# Search for the share of Ge replaced by As that yields a target density of states near the Fermi level in Ge (diamond)

For Ge (diamond), the share of Ge replaced by As yielding a density of states near the Fermi level of 0.01 states/eV per atom to within 0.01 states/eV per atom is sought. r2SCAN calculations with VASP are used for this purpose. No settings other than 0, 3.12, 6.25 and 12.5 % were available for the calculations.

The search is started at 6.25 %, where 0.19 states/eV per atom is obtained. Being too high, this value is followed by a second run at 3.12 %, which is needed to determine the direction of change and gives 0.18 states/eV per atom. The change was in the correct direction yet insufficient. A run further along, at 0 %, yields 0.02 states/eV per atom. The result falls within the tolerance, and the search was terminated at this point.

The calculations described above are collected below, ordered as they were performed.

| share replaced (%) | DOS within 0.4 eV of the Fermi level (states/eV per atom) |
|---|---|
| 6.25 | 0.19 |
| 3.12 | 0.18 |
| 0 | 0.02 |